## Screening of phosphorus-doped crystals by change in volume per atom

Among 9 phosphorus-doped crystals, a crystal with a change in volume per atom of 1.5 %, within 0.2 %, is sought. Calculations with r2SCAN+rVV10 in the unnamed plane-wave code are carried out for one candidate after another.

Listed below, for each candidate, is the distance to the site's neighbours as obtained in earlier calculations.

| candidate | crystal structure | defect | mean distance to neighbours (Å) |
|---|---|---|---|
| PbSbS2Br | C2/m | P-doped, cell of 30 atoms | 2.7356 |
| GeSnBi4Te8 | C2/m | P-doped, cell of 28 atoms | 2.7249 |
| BiFeO3 | R3c | P-doped, cell of 40 atoms | 2.2346 |
| MgZn3O4 | P-4m2 | P-doped, cell of 32 atoms | 2.2374 |
| Cu2ZnSnS4 | I-42m | P-doped, cell of 32 atoms | 2.2537 |
| MoO3 | P2_1/m | P-doped, cell of 32 atoms | 1.6236 |
| Bi4Te3 | R-3m | P-doped, cell of 28 atoms | 2.7496 |
| GeS | Pnma | P-doped, cell of 32 atoms | 2.3945 |
| WMoS4 | P-3m1 | P-doped, cell of 48 atoms | 2.4100 |

In the earlier results for phosphorus-doped crystals, the change in volume per atom was mostly smaller for crystals whose distance to the site's neighbours is larger. This trend guided the order in which candidates were examined.

The calculation for the first candidate, P-doped Cu2ZnSnS4, yields −1.8 %. The last value lies below the target. Moving to a smaller distance to the site's neighbours, P-doped MoO3 (1.6236 Å) is calculated, and 7.7 % is obtained. The last value lies above the target. Moving to a larger distance to the site's neighbours, P-doped MgZn3O4 (2.2374 Å) is calculated, and 3.5 % is obtained. The search is concluded without a match. From the results obtained and the rule used to guide the search, the wanted crystal is expected to have a distance to the site's neighbours between 2.2374 Å and 2.2537 Å, but none of the untried candidates falls within this interval. The closest value found was that of P-doped MgZn3O4, 3.5 %.